Question: which biaxial strain in the (001) plane gives MgZn2CdTe4 (Pm) a volume per atom of 32.0 Å³, within 0.1 Å³? It is answered by runs with PBE in VASP 6.6.1. Only the following settings are available: -2.25, -1.5, -0.75 and 0 %.

Starting at 0 %, the result is 32.3 Å³. Known from physics: stretching a crystal usually gives it more volume. With the current value too high, the search moves to -0.75 % and obtains 32.0 Å³. The run at -0.75 % gives 32.0 Å³ and so meets the target. The search needed two runs.